**Screening of crystals that contain calcium for a target minimum direct gap**

To identify which of 13 crystals that contain calcium reaches a minimum direct gap of 1.64 eV within 0.20 eV, the minimum direct gap is calculated candidate by candidate with G0W0@PBEsol as implemented in VASP. Prior to these calculations, the structures were relaxed with PBE. The following table gives the mean atomic mass of every candidate, which is known in advance.

| candidate | structure | mean atomic mass (u) |
|---|---|---|
| CaTiO3 | P4mm | 27.19 |
| CaTiSO2 | P3m1 | 30.40 |
| CaO | rock salt | 28.04 |
| Ca3PI3 | Pm-3m | 75.99 |
| Ca2ZnN2 | I4/mmm | 34.71 |
| Ca2NF | P-3m1 | 28.29 |
| CaTiSeO2 | P3m1 | 39.78 |
| Ca2Li2SbAs | P4mm | 48.45 |
| CaCdF4 | P4/mmm | 38.08 |
| Na2Ca2SbAs | P4mm | 53.80 |
| CaSnO3 | cubic perovskite | 41.36 |
| CaMgH4 | P2_1/m | 11.40 |
| Ca2HN | P-3m1 | 23.79 |

In earlier results for crystals that contain calcium, crystals with a higher mean atomic mass were mostly found to have a smaller minimum direct gap, and this was taken into account in choosing the next candidate.

1. The first crystal examined is CaTiSeO2, and its minimum direct gap is 2.53 eV.
2. To lower the result, a crystal with a higher mean atomic mass is selected: Ca2Li2SbAs (48.45 u). Its calculation yields 1.76 eV.

This crystal meets the target within the tolerance and is thus the one being looked for.